Question: which of 12 crystals of three elements has a bulk modulus of 47.0 GPa, within 2.0 GPa? The bulk modulus is calculated with PBE+D3(BJ) in VASP, one candidate at a time.

Values of the volume per atom from earlier calculations are given for each candidate in the table below.

| candidate | structure | volume per atom (Å³) |
|---|---|---|
| AlGaCl6 | C2 | 22.82 |
| Cd2BrCl3 | P3m1 | 25.89 |
| WSeS | R3m | 18.51 |
| HfAsI | P3m1 | 27.26 |
| Be2PI | P3m1 | 19.65 |
| TiSnS4 | P3m1 | 20.65 |
| GaBP2 | R3m | 15.60 |
| ScAgCl4 | P2/m | 24.66 |
| WMo3S8 | Pmm2 | 17.30 |
| Al4Se3S | P3m1 | 23.69 |
| ScAgBr4 | P2/m | 28.19 |
| ZrPtS4 | P2/m | 19.68 |

Trend for crystals of three elements from earlier results: larger volume per atom, mostly lower bulk modulus. The search follows this trend.

The search begins with ScAgCl4, for which the calculated bulk modulus is 16.9 GPa.

The value is below the target. The next candidate, Be2PI, has a smaller volume per atom (19.65 Å³) and gives 40.9 GPa.

From the last two results, a linear estimate places the target at a volume per atom of about 18.38 Å³. The candidate nearest to this is WSeS, with a volume per atom of 18.51 Å³. It gives 62.5 GPa.

Search ended without a match. From the results obtained and the search rule, the wanted crystal should have a volume per atom between 18.51 Å³ and 19.65 Å³. No untried candidate falls in this interval. Closest result: Be2PI, with 40.9 GPa.